# Finding a crystal with a given bulk modulus among crystals of space group P2/m

The task is to find, among 13 crystals of space group P2/m, one with a bulk modulus of 27.8 GPa, within 6.0 GPa. Candidates are calculated one after another with MACE-MPA-0+D3(BJ) in MACE 0.3.16.

The following table collects the mean nearest-neighbour distance of the candidates, as obtained in earlier calculations.

| candidate | mean nearest-neighbour distance (Å) |
|---|---|
| HfSnSe2S2 | 2.60 |
| Mg4ZrSnO8 | 2.04 |
| ZrPtS4 | 2.45 |
| As4Te4SeS | 2.78 |
| CdPbI4 | 3.06 |
| HfPtS4 | 2.44 |
| Bi4TeSe2S3 | 2.83 |
| Y2ScInN4 | 2.33 |
| MgZnBr4 | 2.64 |
| Bi4Te3S3 | 2.87 |
| NaSbTeSe | 2.97 |
| TiPtS4 | 2.41 |
| ZrSi2GeO8 | 1.83 |

Earlier results for crystals of space group P2/m show that those with a larger mean nearest-neighbour distance mostly have a lower bulk modulus, and we use this to guide the choice.

We start with Mg4ZrSnO8, which gives 142.3 GPa. Since the result is above the target, the next candidate should have a larger mean nearest-neighbour distance. We choose HfSnSe2S2 (2.60 Å), which gives 36.0 GPa. From a straight line through the two most recent results, the target corresponds to a mean nearest-neighbour distance of about 2.64 Å. The closest remaining crystal is MgZnBr4 (2.64 Å), with a result of 24.3 GPa. This crystal meets the target within the tolerance, and no further candidates need to be checked.